A formation energy of −1.4185 eV/atom, to within 0.0900 eV/atom, is wanted from among 10 crystals that contain magnesium. The formation energy is worked out in VASP 6.6.1 with r2SCAN+D3(BJ), one crystal at a time.

The table lists the volume per atom for each candidate, taken from earlier calculations.

<table>
<tr><th>candidate</th><th>structure</th><th>volume per atom (Å³)</th></tr>
<tr><td>Mg3Sb2</td><td>P-3m1</td><td>25.6</td></tr>
<tr><td>MgTiO3</td><td>P4mm</td><td>12.2</td></tr>
<tr><td>MgZnTe2</td><td>P3m1</td><td>30.6</td></tr>
<tr><td>MgZrO3</td><td>P4mm</td><td>13.9</td></tr>
<tr><td>Mg2PCl</td><td>R3m</td><td>24.4</td></tr>
<tr><td>MgAu2F12</td><td>P-4m2</td><td>15.0</td></tr>
<tr><td>MgO</td><td>rock salt</td><td>9.1</td></tr>
<tr><td>Mg3HgSe2S2</td><td>Cmm2</td><td>24.7</td></tr>
<tr><td>MgSe2</td><td>Pa-3</td><td>22.0</td></tr>
<tr><td>MgGeO3</td><td>Pnma</td><td>9.1</td></tr>
</table>

Earlier results for crystals that contain magnesium show that those with a larger volume per atom mostly have a higher formation energy. This guides the choice here, though the rule is drawn from crystals that contain magnesium only.

For Mg3Sb2, the first candidate, the formation energy is −0.4790 eV/atom.

That is too high, so next comes a crystal with a smaller volume per atom: MgSe2, at 22.0 Å³. It gives −1.0168 eV/atom.

Above the target, so the search moves to a smaller volume per atom. MgAu2F12, with 15.0 Å³, gives −1.4295 eV/atom.

That result meets the target of −1.4185 eV/atom, and the search stops after three runs.